**What strain along [1-100] under uniaxial stress gives AlInP2 (P3m1) the band gap we are after**

At what strain along [1-100] under uniaxial stress does the band gap of AlInP2 (P3m1) reach 0.91 eV, to within 0.01 eV? Calculations with PBEsol in VASP 6.6.1 answer the question. Any answer has to come from a short list, since runs are available at 0, +1, +2 and +3 % and nowhere in between.

The opening run is made at 0 % and returns 1.00 eV.

The search began at an extreme setting, and the result came out too high. That leaves settings on one side only. Trying +1 % next gives 0.95 eV.

On a straight line through the last two points, the target falls at about +1.8 %. The closest setting we can use is +2 %, and it yields 0.89 eV.

The target of 0.91 eV falls in the gap between two neighbouring settings, +1 % and +2 %, and neither result is within the tolerance. The search therefore stops with +2 % as the closest, at 0.89 eV. Drawing a straight line between the two results suggests the target would be met at about +1.7 %.